The aim is to find, among 13 crystals of two elements, one with a density of 8.38 g/cm³, give or take 0.50 g/cm³. Candidates are calculated one by one with PET-MAD-S 1.6 in UPET 0.3.1.

Already known for all candidates is the mean atomic mass, listed below.

```
candidate	mean atomic mass (u)
La2O3 (R-3c)	65.16
HfSi (Cmmm)	103.29
IrRu (R-3m)	146.64
CuPt (CsCl type)	129.31
CaSn (Cmcm)	79.39
CaC2 (I4/mmm)	21.37
Rb3Bi (Fm-3m)	116.35
Rh3Ru7 (P3m1)	101.62
Bi2O3 (Pccn)	93.19
MgTe (P6_3/mmc)	75.95
Ta2C (P-31m)	124.64
LaNi (Cmcm)	98.80
WAs2 (Cmc2_1)	111.23
```

For crystals of two elements, earlier data suggest the mean atomic mass and the density mostly rise together: a higher mean atomic mass usually means a higher density. This steers the search.

1. First up is IrRu, which gives 17.51 g/cm³.
2. The result is above the target. Moving to a lower mean atomic mass, we try Bi2O3 (93.19 u), which gives 8.62 g/cm³.

That is a match, which ends the search after two runs.